Determination of the biaxial strain in the (001) plane at which GaRu (CsCl type) attains a target strain normal to the plane

It was to be determined at which biaxial strain in the (001) plane the strain normal to the plane of GaRu (CsCl type) comes to 0.7 % within 0.2 %. Calculations were performed with CP2K 2026.2 at the optB88-vdW level. For this search, computations are limited to the settings -1.5, -0.75, +0.75 and +1.5 %.

A first calculation was made at +1.5 %, yielding -1.5 %. So far the result is too low. It is known that a crystal that is stretched in a plane usually gets thinner across it. Accordingly, +0.75 % is chosen as the next setting, and -0.8 % is obtained. According to a straight line through the last two runs, the target lies at about -0.86 %. The closest setting available, -0.75 %, gave 0.8 %. The tolerance is met, and the search is concluded with three runs in total.

The complete sequence of runs is given in the following table.

```
strain (%)	normal strain (%)
1.5	-1.5
0.75	-0.8
-0.75	0.8
```